This search asks which of 12 crystals that contain oxygen reaches a volume per atom of 11.317 Å³, with a tolerance of 0.300 Å³. The calculations use MACE-MPA-0+D3(BJ) in MACE and treat the candidates one by one. For each candidate the mean atomic mass is known in advance, as the following table shows.

| candidate | mean atomic mass (u) |
|---|---|
| Cs2BiSbO4 (C2) | 82.57 |
| BaNaTiNbO6 (F-43m) | 39.71 |
| BeO (P4_2/mnm) | 12.51 |
| TiPbSeO2 (P4/mmm) | 73.21 |
| LiInO2 (P4_12_12) | 38.44 |
| Li8GeO6 (P6_3cm) | 14.94 |
| LaY2ScO6 (Cm) | 45.77 |
| ZrHf3O8 (Pmm2) | 62.89 |
| Ba2CaTi3O9 (P4/mmm) | 40.16 |
| AlInO3 (P6_3/mmc) | 37.96 |
| Zr2HfSnO8 (C222) | 50.64 |
| AlInCu2O4 (C2/m) | 41.61 |

A helpful pattern comes from earlier results for crystals that contain oxygen: when the mean atomic mass is higher, the volume per atom is mostly larger too. We use this to decide where to look.

We begin with BeO, whose volume per atom comes out as 7.062 Å³. To bring the value up toward the target, we pick a crystal with a higher mean atomic mass, namely LiInO2 with 38.44 u. It yields 13.585 Å³. This is too high, so we next try a crystal with a lower mean atomic mass: AlInO3, whose mean atomic mass is 37.96 u. It gives 11.032 Å³. This crystal therefore meets the target of 11.317 Å³ within the tolerance, and the search stops after three runs.